Among 12 crystals of space group P-6m2, one with a density of 3.619 g/cm³, within 0.200 g/cm³, is sought. Candidates are calculated one at a time with PBE in VASP 6.6.1. The table gives the mean atomic mass, already known, for every candidate.

| candidate | mean atomic mass (u) |
|---|---|
| As3Se | 76 |
| Ba2SrRe | 137 |
| ZrCl5 | 45 |
| Hf2Ti2Ge3 | 96 |
| K4Cl3 | 38 |
| Ta3N2 | 114 |
| MgSI | 61 |
| Sc2SiF2 | 31 |
| ZnSe7 | 77 |
| BeCdO2 | 38 |
| GaBiTe2Se | 123 |
| PtICl | 119 |

Within crystals of space group P-6m2, mean atomic mass and density mostly rise together in earlier results, with a higher mean atomic mass giving a higher density. This guides which candidate comes next.

The first candidate is GaBiTe2Se, and its density comes out as 6.555 g/cm³. Since the value is too high, Hf2Ti2Ge3 follows, with its lower mean atomic mass of 96 u. The result is 6.300 g/cm³. Too high, so the search moves to a lower mean atomic mass. As3Se, at 76 u, gives 6.396 g/cm³. As3Se goes the wrong way, which shows that mean atomic mass is not all that matters. The search continues from here. Since the value is too high, ZrCl5 follows, with its lower mean atomic mass of 45 u. The result is 1.553 g/cm³. By a straight line through the last two results, the target lies at a mean atomic mass of roughly 58 u. Next is MgSI (61 u), with a result of 3.721 g/cm³. Its result matches the target of 3.619 g/cm³ within the tolerance, and the search stops after five runs.